The band gap of crystals that contain sulfur and the search for a target value

The search is among 16 crystals that contain sulfur. The target is a band gap of 1.172 eV, within 0.100 eV. Calculations are made singly, with r2SCAN in GPAW.

Earlier calculations give the following values of formation energy for the candidates.

| candidate | structure | formation energy (eV/atom) |
|---|---|---|
| CdHgTeS | P3m1 | -0.44 |
| PdS | P4_2/mmc | -0.47 |
| TaCu3S4 | P-43m | -0.74 |
| K6ZnS4 | P6_3mc | -1.30 |
| HfTi3S8 | C2/m | -1.48 |
| HfPbSO2 | P4/mmm | -2.18 |
| ZnPb3SeS3 | Pm | -0.59 |
| Zr2Sn2SeS7 | Cm | -1.09 |
| GeSeS | C2 | -0.20 |
| Mg3Zn2Cd3S8 | Pm | -1.17 |
| K5LiS3 | P-62m | -1.18 |
| ZrHf3Sn4S16 | P2/m | -1.12 |
| KS | P6_3/mmc | -0.34 |
| Cu3S4 | Fd-3m | -0.11 |
| Mg2ZnCdS2O2 | Pm | -1.64 |
| Pb8Se5S3 | C2/m | -0.67 |

It has been found for crystals that contain sulfur that, where the formation energy is higher, the band gap is mostly smaller. This guides the search.

The first candidate is PdS. Its band gap comes out as 0.000 eV.

Too low a value is found. Next comes Mg3Zn2Cd3S8, whose formation energy is lower, at -1.17 eV/atom. The result is 2.411 eV.

A straight line through the last two results puts the target at a formation energy of about -0.81 eV/atom. Of the crystals left, TaCu3S4 comes nearest, with -0.74 eV/atom. It gives 2.088 eV.

This is too high. So a crystal with a higher formation energy is taken next: ZnPb3SeS3, with -0.59 eV/atom. It gives 1.175 eV.

This is the crystal that was looked for, and the search ends.